Zr2HfTiO8 (Cm): finding the strain along [100] under uniaxial stress that gives a chosen volume per atom

This section determines the strain along [100] under uniaxial stress at which Zr2HfTiO8 (Cm) attains a volume per atom of 13.475 Å³, with a tolerance of 0.009 Å³. All runs use r2SCAN in VASP 6.6.1. Calculations can be run only at the settings -3.6, -2.4, -1.2 and 0 %.

A first calculation at 0 % gives 13.520 Å³. The value so far is too high. It is known that stretching a crystal usually gives it more volume. The next setting is therefore −1.2 %, on the side this points to. It gives 13.469 Å³. This value is close enough to the target of 13.475 Å³. No further run is needed. By interpolation, a value of precisely 13.475 Å³ corresponds to about −1.06 %.